### Screening phosphorus-doped crystals for their substitution energy

The task here is to find, among 12 phosphorus-doped crystals, a crystal whose substitution energy is -0.767 eV within 0.100 eV. Each candidate is calculated in turn with MACE-MPA-0 in MACE.

The table below lists the change in volume per atom of each candidate, as known from earlier calculations.

| candidate | crystal structure | defect | change in volume (%) |
|---|---|---|---|
| Cd3Se2S | R3 | P-doped, cell of 24 atoms | 0.08 |
| SiC | zinc blende | P-doped, cell of 32 atoms | -0.47 |
| Ga5SbAs4 | Cm | P-doped, cell of 30 atoms | -0.91 |
| ZrTi4N5 | I4/m | P-doped, cell of 30 atoms | 2.94 |
| Zn3N2 | Ia-3 | P-doped, cell of 40 atoms | 2.87 |
| Ni2SeS | P-6m2 | P-doped, cell of 36 atoms | -0.15 |
| CuAsS | Pnma | P-doped, cell of 48 atoms | -0.71 |
| Si4Ge3C | P-43m | P-doped, cell of 32 atoms | -1.09 |
| Al2CdS4 | spinel | P-doped, cell of 28 atoms | 0.46 |
| Hf2S | P6_3/mmc | P-doped, cell of 24 atoms | 0.27 |
| LiTaO3 | R3c | P-doped, cell of 40 atoms | 4.47 |
| MgZnSe2 | P3m1 | P-doped, −0.8% biaxial strain in the (0001) plane, cell of 36 atoms | -0.02 |

The search is guided by a trend seen in earlier results for phosphorus-doped crystals, namely that those with a larger change in volume per atom mostly also have a higher substitution energy.

The search opens with P-doped MgZnSe2, which gives 1.508 eV. To bring the value down, the next candidate is P-doped Si4Ge3C, with a smaller change in volume per atom, namely -1.09 %. Its result is -0.773 eV. This value lies within the tolerance of the target, so this crystal is the one we were looking for.